### Finding the share of Te replaced by Se that gives CdTe (wurtzite) the wanted volume per atom

For CdTe (wurtzite), I searched for the share of Te replaced by Se that gives a volume per atom of 33.0 Å³, within 0.3 Å³. The runs used PBEsol in SIESTA 5.4.2. The settings available to me are 0, 25, 62.5, 87.5 and 100 %, and nothing in between.

I started at 0 %. That gives 34.7 Å³. Since the first run already used a setting at the end of the range, there was nowhere to go but back. Its value had been too high. I moved to 25 %. That run gives 33.2 Å³. That is close enough to the target of 33.0 Å³, and I stopped there.